The aim was to find the pressure at which the density of CrAl3O6 (R3) reached 4.251 g/cm³, within 0.005 g/cm³. This was determined by calculations with PBE in VASP. Calculations could be carried out only at 0, 1.5, 3 and 6 GPa.

A first calculation at 0 GPa yielded 4.196 g/cm³. It was known that pressure raises the density. As the value was too low, 1.5 GPa was chosen next, and it gave 4.224 g/cm³.

A straight line through the last two runs reached the target at about 2.9 GPa. The nearest available setting, 3 GPa, gave 4.251 g/cm³. With this value inside the tolerance, the search was complete after three runs.